**Biaxial strain in the (111) plane and the volume per atom of BaHfAl4 (F-43m)**

We seek the biaxial strain in the (111) plane at which BaHfAl4 (F-43m) has a volume per atom of 21.708 Å³, within 0.040 Å³. The answer comes from PBE calculations in GPAW. We can compute results at -1, 0, +1 and +2 %, and at no other setting.

The search begins at 0 %, with a result of 21.215 Å³.

The value so far is too low. It is known that stretching a crystal usually gives it more volume. The next run therefore used +2 % and gave 21.703 Å³. The value falls within the tolerance. The search took two runs in all.